# Work function of films with (110) faces that contain ruthenium: locating a target value

Problem: which of 15 films with (110) faces that contain ruthenium has a work function of 3.979 eV, within 0.030 eV? The work function is calculated with PBEsol in the unnamed code, one candidate at a time.

For each candidate, the mean nearest-neighbour distance is already available from previous calculations:

| candidate | crystal structure | film | mean nearest-neighbour distance (Å) |
|---|---|---|---|
| LiIn2Ru(110) | Heusler | 4.5 Å | 2.711 |
| IrRuSi2(110) | P4/mmm | 10.5 Å | 2.456 |
| Al6Co4Ni5Ru5(110) | – | 10 Å, Co at the surface | 2.443 |
| FeRu2Pb(110) | Heusler | 4.4 Å | 2.513 |
| TaNbRu2(110) | P4/mmm | 8.6 Å | 2.626 |
| TiNbIrRu(110) | – | 9 Å, Ir at the surface | 2.614 |
| ScTaRu2(110) | Heusler | 4.4 Å | 2.549 |
| V3CuRu2(110) | – | 13 Å, Cu at the surface | 2.527 |
| TiRu2Si(110) | Heusler | 18.9 Å | 2.542 |
| Ta2CoRu(110) | P4/mmm | 4.3 Å | 2.466 |
| Al3NiRu(110) | I4mm | 4.3 Å | 2.449 |
| Co2Ir7Ru5Si14(110) | – | 15 Å, Co at the surface | 2.439 |
| Co3Ru2Si5(110) | P4/mmm | 6.1 Å | 2.365 |
| Al2CuRu(110) | P4/mmm | 8.6 Å | 2.531 |
| Ti4Al6Ni5Ru5(110) | – | 10 Å, Ti at the surface | 2.486 |

Within films with (110) faces that contain ruthenium, earlier results show that candidates with a larger mean nearest-neighbour distance mostly have a smaller work function. The next candidate is chosen accordingly.

First candidate: Ta2CoRu(110), with 4.377 eV. To lower the result, ScTaRu2(110) is taken next, with a larger mean nearest-neighbour distance of 2.549 Å. It gives 4.151 eV. A straight line through the last two results puts the target at a mean nearest-neighbour distance of about 2.612 Å. Of the remaining candidates, TiNbIrRu(110) comes nearest (2.614 Å). It gives 4.403 eV. Against expectation, TiNbIrRu(110) moved the result away from the target. The mean nearest-neighbour distance alone does not determine the outcome. The search goes on. To lower the result, LiIn2Ru(110) is taken next, with a larger mean nearest-neighbour distance of 2.711 Å. It gives 3.968 eV. The tolerance is met, and the search ends with this crystal.